For Si2Ge2SnC (Imm2), we need the biaxial strain in the (001) plane at which its mean nearest-neighbour distance comes to 2.21 Å within 0.01 Å. We find it with PBEsol runs in VASP. We can run at -1.2, 0, +1.2 and +2.4 % only.

At +2.4 %, the first result is 2.25 Å.

Next comes +1.2 %, chosen because stretching a crystal usually moves its atoms apart and the value so far is too high. This run gives 2.24 Å.

Going further in the same direction, -1.2 % returns 2.21 Å.

Since this falls within the tolerance, no further run is needed.